## Matching a required elastic constant C33 within a set of crystals of space group I4/mmm

Calculations with PET-OMat-S in UPET were run one candidate at a time to find which of 14 crystals of space group I4/mmm gives an elastic constant C33 of 556.7 GPa within 10.0 GPa.

The mean nearest-neighbour distance of each candidate was already known from earlier calculations and is listed below.

| candidate | mean nearest-neighbour distance (Å) |
|---|---|
| TaAl3 | 2.733 |
| Al5Cd2 | 2.890 |
| SnPb4Se5 | 3.070 |
| Hf4Sb4C | 2.655 |
| CoIr2Si6 | 2.399 |
| Nb7Ru | 2.828 |
| Fe2Ni3 | 2.438 |
| HfV2CN2 | 2.051 |
| Ga2TeS2 | 2.701 |
| ThAl8Pd4 | 2.681 |
| Sc4InN5 | 2.242 |
| TiAl2Co2 | 2.535 |
| Nb2VCN2 | 2.114 |
| CsV2P2 | 2.647 |

The choice was guided by earlier results for crystals of space group I4/mmm, among which a larger mean nearest-neighbour distance mostly went with a lower elastic constant C33.

1. The first candidate was CoIr2Si6, with an elastic constant C33 of 215.3 GPa.
2. To bring the value up, a smaller mean nearest-neighbour distance was needed. HfV2CN2, at 2.051 Å, was calculated and returned 557.3 GPa.

The result met the target of 556.7 GPa within the tolerance, so this was the crystal being sought.